Which of 13 films that contain yttrium has a work function of 2.63 eV, within 0.09 eV? We calculate the work function for one candidate at a time with PBE in SIESTA. The table lists the mean nearest-neighbour distance of each candidate from earlier calculations.

| candidate | crystal structure | film | mean nearest-neighbour distance (Å) |
|---|---|---|---|
| BaY2Si3(100) | – | 8 Å, Y at the surface | 2.79 |
| LaYAu2(110) | – | 10 Å, Y at the surface | 3.04 |
| Y2SnSb3(001) | – | 9 Å, Y at the surface | 3.06 |
| CaYMg4(10-10) | – | 11 Å, Y at the surface | 3.18 |
| YNi(010) | Pnma | 8.1 Å | 2.58 |
| Sr6CaY(111) | – | 14 Å, Y at the surface | 3.84 |
| Y2In3Pb3(111) | – | 11 Å, Pb at the surface | 3.23 |
| Y2In3Pd3(111) | – | 11 Å, Pd at the surface | 2.88 |
| Ca2LaY(0001) | – | 9 Å, Ca at the surface | 3.55 |
| La3Y(0001) | – | 9 Å, La at the surface | 3.66 |
| Y2In3Tl3(111) | – | 11 Å, Tl at the surface | 3.23 |
| YIn3(111) | – | 11 Å, In at the surface | 3.22 |
| LaYNi4Si4(100) | – | 8 Å, Y at the surface | 2.41 |

The choice follows a trend seen in earlier results for films that contain yttrium. When the mean nearest-neighbour distance is larger, the work function is mostly smaller.

1. The search begins with Sr6CaY(111), which gives 1.24 eV.
2. Too low. We pick a candidate with a smaller mean nearest-neighbour distance, CaYMg4(10-10) (3.18 Å). The result is 2.66 eV.

The search is complete. This is the crystal it was looking for.